Out of 14 crystals of space group P-4m2, we wanted the one whose effective electron mass is 0.12 mₑ, give or take 0.03 mₑ. Each candidate was calculated in turn with r2SCAN, using the unnamed code.

From earlier calculations, the minimum direct gap of each candidate is already known:

```
candidate	minimum direct gap (eV)
Si3GeO8	5.6
HgPbS2	1.2
Ca2CdSe2F2	2.5
Si3SnO8	4.3
Ga3CuAs2Se2	0.3
Zn3CdO4	0.7
B2PN	0.7
Sr2CdSe2F2	2.4
ZnPbS2	1.9
In3AsP2	0.7
ZrGeO4	1.8
Ba2CdSe2F2	2.4
Sc3AgAs2Se2	1.7
ZnCdSe2	1.3
```

The choice is guided by earlier results for crystals of space group P-4m2: in those, a larger minimum direct gap mostly came with a larger effective electron mass. For the first run I took ZnPbS2, and the result is 0.36 mₑ. This is more than the target, which points toward a smaller minimum direct gap. Zn3CdO4, with 0.7 eV, gives 0.13 mₑ. This is close enough to the target of 0.12 mₑ, so the search ends here, after two runs.